Goal: find the biaxial strain in the (010) plane that brings the volume per atom of NbW3S8 (Imm2) to 17.284 Å³ within 0.050 Å³, using r2SCAN+D3(BJ) calculations in VASP 6.6.1. Only the following settings can be run: -3, -2, -1 and 0 %.

A first calculation at 0 % yields 18.217 Å³. The value so far is too high. Since stretching a crystal usually gives it more volume, I moved to -2 %, which gave 17.608 Å³.

A straight line through the last two runs reaches the target at about -3.1 %. The nearest available setting is -3 %, which gives 17.308 Å³. That is within tolerance, so I stopped there.